# Crystals of space group P3m1 that contain phosphorus screened for a target density of states near the Fermi level

Out of 12 crystals of space group P3m1 that contain phosphorus, one with a density of states near the Fermi level of 0.36 states/eV per atom is wanted, within 0.02 states/eV per atom. The density of states near the Fermi level of each candidate is calculated separately, with LDA in VASP. The known mean atomic mass of all candidates is listed below.

<table>
<tr><th>candidate</th><th>mean atomic mass (u)</th></tr>
<tr><td>Ga3SbAsP</td><td>72.8</td></tr>
<tr><td>VMoP2</td><td>52.2</td></tr>
<tr><td>TaCrWP3</td><td>85.0</td></tr>
<tr><td>AlB3PN3</td><td>16.6</td></tr>
<tr><td>Al4PN3</td><td>22.6</td></tr>
<tr><td>GaInSbP</td><td>84.3</td></tr>
<tr><td>TaWMo3P5</td><td>80.8</td></tr>
<tr><td>In2PN</td><td>68.7</td></tr>
<tr><td>B4PN3</td><td>14.5</td></tr>
<tr><td>MnPbAsP</td><td>92.0</td></tr>
<tr><td>TaNbWP3</td><td>91.8</td></tr>
<tr><td>GaSbP2</td><td>63.4</td></tr>
</table>

For crystals of space group P3m1 that contain phosphorus, earlier results indicate that the density of states near the Fermi level is mostly higher where the mean atomic mass is higher. The choice of candidates follows this trend. We start with TaCrWP3, which gives 0.57 states/eV per atom. The result is above the target. We therefore move to a crystal with a lower mean atomic mass, namely GaSbP2 (63.4 u), which gives 0.36 states/eV per atom. That value is close enough to 0.36 states/eV per atom, so this crystal is the one sought, found after two runs.